This search looks for a shear modulus of 21.27 GPa, within 2.00 GPa, among 11 crystals of space group R3. Each candidate is calculated in turn with SevenNet-0 in SevenNet 0.13.0.

Previous calculations provide the formation energy for all candidates. The table below collects them.

```
candidate   formation energy (eV/atom)
LiHf2InO6                       -2.822
Zn3TeS2                         -0.642
Co3IrSi4                        -0.611
Sc2GaInS6                       -1.177
Si14GeSn                         0.208
NaH6SeO6F                       -1.132
LuAlGa2O6                       -2.575
HfZn2PbO6                       -1.846
Ru4Si3Ge                        -0.588
Mg2Zn3CdO6                      -1.788
AlIn3O6                         -1.907
```

Earlier results for crystals of space group R3 show that a higher formation energy mostly goes with a lower shear modulus. This trend guides the choice of candidates.

The first candidate is Ru4Si3Ge. Its shear modulus comes out as 37.04 GPa. The value lies above the target, so we move to a higher formation energy. Si14GeSn has 0.208 eV/atom and gives 20.51 GPa. This crystal is therefore the one sought, and the search ends.